Biaxial strain in the (001) plane needed for a chosen volume per atom in Na2CO3 (C2/m)

We looked for the biaxial strain in the (001) plane at which the volume per atom of Na2CO3 (C2/m) comes to 11.30 Å³, allowing a tolerance of 0.02 Å³. Each run used PET-OMat-S+D3(BJ) in UPET. Calculations are available only at the following settings: -1.5, -0.75, 0, +0.75 and +1.5 %.

Starting from 0 %, the first result is 11.40 Å³. The value so far is too high. Since stretching a crystal usually gives it more volume, the next setting to try is −0.75 %, which gives 11.31 Å³. That meets the target within the tolerance, which ends the search after two runs.